Target: an effective hole mass of 0.41 mₑ, within 0.06 mₑ, among 15 crystals of space group R3m. Each candidate is calculated in turn using PBEsol in VASP.

The band gap of each candidate, from earlier calculations, is listed below.

| candidate | band gap (eV) |
|---|---|
| AlGa4As5 | 0.60 |
| ZnAlSbTe | 1.07 |
| GaAsO3 | 2.59 |
| CdPbTe2 | 0.84 |
| TiSi3C4 | 1.14 |
| Zn4Cd3Se3S4 | 0.68 |
| ZnInPS | 0.70 |
| K4HgAsP | 0.85 |
| Ge4PbTe2Se3 | 0.31 |
| ZnCd3Te3Se | 0.36 |
| Ca2ZrTiO6 | 2.82 |
| Ti2Pt2SiGe | 0.89 |
| AlGa6As3P4 | 0.97 |
| TaCu3SeS3 | 1.77 |
| MgZn3CdS5 | 1.62 |

Earlier results for crystals of space group R3m show that those with a larger band gap mostly have a larger effective hole mass, which guides the choice.

1. The first candidate is Ti2Pt2SiGe, with an effective hole mass of 0.70 mₑ.
2. Too high, so the search moves to a smaller band gap and takes AlGa4As5, with 0.60 eV. The result is 0.10 mₑ.
3. A linear estimate from the last two results places the target near a band gap of 0.75 eV. The closest remaining candidate is ZnInPS, at 0.70 eV, which gives 0.20 mₑ.
4. As the value is below the target, K4HgAsP is chosen next for its larger band gap of 0.85 eV. It yields 2.01 mₑ.
5. Above target. Next is CdPbTe2, whose band gap is smaller, at 0.84 eV. It returns 0.45 mₑ.

Close enough to 0.41 mₑ, so this crystal is the one looked for.